Here is how I found the pressure at which ScAl3N4 (P3m1) has an effective electron mass of 0.924 mₑ, to within 0.004 mₑ. All runs were done with PBEsol in VASP. Bear in mind that the calculations can be set up at 0, 4, 8 and 16 GPa and at no other settings.

I started at 16 GPa and got 0.836 mₑ.

Since the starting run sat at the extreme end of the range and its result was already too low, the search could only move the other way. I tried 4 GPa next and got 0.903 mₑ.

On a straight line through the previous two points the target falls at about 0.2 GPa. Taking the nearest setting, 0 GPa, gave 0.925 mₑ.

Since this lies within the tolerance, the search was complete after three runs.